# A search over strain along [001] under uniaxial stress for a chosen minimum direct gap of MgSiP2 (I-42d)

For MgSiP2 (I-42d), the question was at which strain along [001] under uniaxial stress its minimum direct gap would equal 1.52 eV, to within 0.01 eV. Runs with PBEsol in CP2K 2026.2 were made to answer it. Only the settings -1.6, -0.8, 0, +0.8 and +1.6 % were available for the runs.

The first value obtained, at 0 %, was 1.47 eV.

The value lay below the target, but one run did not indicate the direction of change. A second run at −0.8 % gave 1.41 eV.

Drawing a straight line through the last two results placed the target near +0.67 %. The closest setting available was +0.8 %, and it gave 1.52 eV.

This met the target within the tolerance, which concluded the search.

Each run described above appears in the table below, ordered by when it was made.

| strain (%) | minimum direct gap (eV) |
|---|---|
| 0 | 1.47 |
| −0.8 | 1.41 |
| 0.8 | 1.52 |